The band gap of Ga2O3 (Cc) as a function of pressure

We seek the pressure for which the calculated band gap of Ga2O3 (Cc) equals 2.34 eV within 0.10 eV. All runs use PBE in the unnamed plane-wave code. Runs can be carried out at 0, 0.3, 0.7, 1.5, 3, 5, 7.5 and 10 GPa, and at no other setting.

A first calculation at 5 GPa gives 2.65 eV. The target is lower than this. A second run, at 0.7 GPa, is needed to see in which direction to proceed, and it gives 2.07 eV. From a linear estimate based on the last two runs, the target should be reached at roughly 2.70 GPa. The nearest available setting is 3 GPa, so the next run is made there. It gives 2.14 eV. Neither 3 GPa nor 5 GPa gives a result within the tolerance, although these neighbouring settings bracket the target of 2.34 eV. Of the two, 3 GPa is closer, with 2.14 eV. Interpolating linearly between them gives about 3.78 GPa for the target.